## LiNbO3 (R-3): the biaxial strain in the (0001) plane needed for a wanted in-plane stress

At which biaxial strain in the (0001) plane does the in-plane stress of LiNbO3 (R-3) reach 7.89 GPa, within 0.80 GPa? I answer this with r2SCAN+D3(BJ) calculations in the unnamed code. Available settings: -2.4, -1.2, +1.2 and +2.4 %. Calculations at other settings are not possible.

The first run, at -1.2 %, gives -4.24 GPa. My current result is too low, and more stretching needs more tensile stress. I therefore chose +1.2 % and obtained 3.87 GPa. A linear estimate from the two latest runs gives about +2.4 %. The closest setting I can use is +2.4 %. It gives 7.50 GPa. That is within the tolerance, so the search ends here.

I summarise all of these runs in the following table, in the order made.

```
strain (%),in-plane stress (GPa)
-1.2,-4.24
1.2,3.87
2.4,7.50
```